Solution: choosing one of the crystals of space group Cmmm by its density

Problem: which of 10 crystals of space group Cmmm has a density of 11.041 g/cm³, within 0.200 g/cm³? I calculate the density with PBEsol in SIESTA 5.4.2, one candidate at a time.

The mean atomic mass of each candidate is already known and listed below.

| candidate | mean atomic mass (u) |
|---|---|
| HfSiO4 | 45.10 |
| MgHg3O4 | 86.26 |
| Al3Ag | 47.20 |
| MnNF | 29.31 |
| Ti5V3Si8 | 38.55 |
| TaAlO4 | 45.32 |
| CrNF | 28.33 |
| Mn2FePd3 | 80.83 |
| HfGeO4 | 52.52 |
| HfSnO4 | 60.20 |

Earlier results for crystals of space group Cmmm show that those with a higher mean atomic mass mostly have a higher density. I use this to choose the next candidate.

First I calculate CrNF: 4.563 g/cm³. To bring the value up I need a higher mean atomic mass, so I calculate MgHg3O4 (86.26 u) and find 11.002 g/cm³. This crystal is the answer, and I need no further candidates.